Searching crystals that contain zinc for a given band gap

Which of 12 crystals that contain zinc has a band gap of 4.5 eV, within 0.1 eV? I worked through them one at a time with mBJ calculations in VASP 6.6.1. All geometries had been relaxed with r2SCAN before I ran these calculations. These are the candidates and their mean atomic mass, which I already had.

| candidate | structure | mean atomic mass (u) |
|---|---|---|
| Zn3HgSe2S2 | Cm | 77.3 |
| Zn2CdHg2Te5 | Imm2 | 128.2 |
| MgZn7O8 | Cm | 38.1 |
| ZnSnN2 | I-42d | 53.0 |
| Zn4TeSe2S | Amm2 | 72.4 |
| Zn4TeSeS2 | Pm | 66.5 |
| ZnCd4HgSe5S | P1 | 95.2 |
| LaScZnO4 | I4mm | 44.7 |
| ZnGeO3 | R-3 | 37.2 |
| MgZn3O4 | P3m1 | 35.6 |
| Zn3Cd2SeS4 | Cm | 62.8 |
| MgZn2CdO4 | P1 | 41.4 |

Among crystals that contain zinc, a higher mean atomic mass has mostly gone with a smaller band gap in earlier results. I relied on that when picking candidates.

For Zn4TeSe2S, my first candidate, the band gap is 2.0 eV. The value is too low, so ZnGeO3 is tried next for its lower mean atomic mass of 37.2 u. It gives 4.5 eV. That matches 4.5 eV, so this is the crystal I was after, found in two runs.